## Finding a crystal with a set Fermi velocity among crystals that contain sulfur

Candidates: 15 crystals that contain sulfur. Target Fermi velocity: 6.817 ×10⁵ m/s, within 0.200 ×10⁵ m/s. Method: PBE in VASP 6.6.1, one candidate at a time. Before these calculations, each structure was relaxed with PBEsol.

Below, each candidate appears with its known mean atomic mass.

| candidate | structure | mean atomic mass (u) |
|---|---|---|
| BiS3 | R3m | 76.3 |
| Mn2SeS | P-6m2 | 55.2 |
| KVS2 | R3m | 38.5 |
| KSnS2 | R-3m | 55.5 |
| InCuSeS | P3m1 | 72.3 |
| NaS | CsCl type | 27.5 |
| Mn2SeS | P3m1 | 55.2 |
| Hg2TeS | P4/mmm | 140.2 |
| Hg2TeS | R-3m | 140.2 |
| NaS | rock salt | 27.5 |
| MnFeSeS | R3m | 55.5 |
| TiS | NiAs type | 40.0 |
| InS | NiAs type | 73.4 |
| Zr2SN | R-3m | 57.1 |
| LiNiSO | P3m1 | 28.4 |

Earlier results for crystals that contain sulfur show a trend. Those with a higher mean atomic mass mostly have a higher Fermi velocity. This guides the choice.

The search starts with NaS (CsCl type). The result is 5.091 ×10⁵ m/s.

The result is too low. Next is Zr2SN, with a higher mean atomic mass (57.1 u). It gives 5.673 ×10⁵ m/s.

This undershoots. The search turns to BiS3, whose mean atomic mass is higher at 76.3 u. The result is 4.034 ×10⁵ m/s.

The result for BiS3 moved away from the target. This goes against the rule of thumb. The mean atomic mass alone does not decide the outcome. Since the result is below the target, the next candidate should have a higher mean atomic mass. We choose Hg2TeS (P4/mmm) (140.2 u), which gives 6.868 ×10⁵ m/s.

The result matches 6.817 ×10⁵ m/s. This crystal is the answer.